**CuO (P4_2/mmc): finding the pressure for a given volume per atom**

Find the pressure that brings the volume per atom of CuO (P4_2/mmc) to 11.709 Å³ within 0.030 Å³. Calculations use RPBE in SIESTA. The runs are restricted to 0, 2, 4, 6 and 8 GPa, and no other settings are available.

The first run, at 2 GPa, gives 11.519 Å³. So far the result is too low, and pressure lowers the volume per atom. This points to 0 GPa, where we obtain 11.720 Å³. That lies within the tolerance, and the search is complete after two runs.